# Searching crystals that contain molybdenum for a chosen minimum direct gap

This example shows how to search 12 crystals that contain molybdenum for a minimum direct gap of 2.238 eV, to within 0.040 eV, by calculating the minimum direct gap of one candidate at a time with G0W0@PBEsol in VASP 6.6.1. A separate method, PBE+D3(BJ), was used to relax the crystal structures before these calculations were run.

For every candidate we already know the mean atomic mass, as shown in the following table.

```
candidate,structure,mean atomic mass (u)
MoSeS,R3m,69
WMoTe4,P-6m2,132
WMoSe4,P-6m2,99
Mo2Te3Se,P3m1,109
MoS2,P6_3/mmc,53
Mo2SeS3,P3m1,61
MoS2,R3m,53
WMoSe4,Pmma,99
WMoSeS3,P3m1,76
WMoSe3S,Cm,91
Mo2TeS3,P3m1,69
MoTeSe,P-6m2,101
```

In earlier results for crystals that contain molybdenum, the mean atomic mass and the minimum direct gap mostly move in opposite directions, with a higher mean atomic mass going with a smaller minimum direct gap. This tells us which candidate to pick.

The search starts with Mo2SeS3, for which we obtain 1.748 eV.

Too low. Following the rule of thumb, we move to a lower mean atomic mass and try MoS2 (P6_3/mmc) (53 u), which gives 2.214 eV.

This is close enough, so this crystal is our answer after two runs.